Locating the biaxial strain in the (001) plane that gives WSiGe (Cm) a chosen volume per atom

Target: a volume per atom of 14.78 Å³ for WSiGe (Cm), within 0.03 Å³. The setting varied is biaxial strain in the (001) plane, and each run uses PET-OMat-S in UPET. Runs can be performed only at -1, 0, +1 and +2 %.

The first run, at +2 %, gives 14.98 Å³. Current value: too high. As stretching a crystal usually gives it more volume, the search turns to +1 %, which returns 14.76 Å³. That is close enough to 14.78 Å³, and the search finishes here.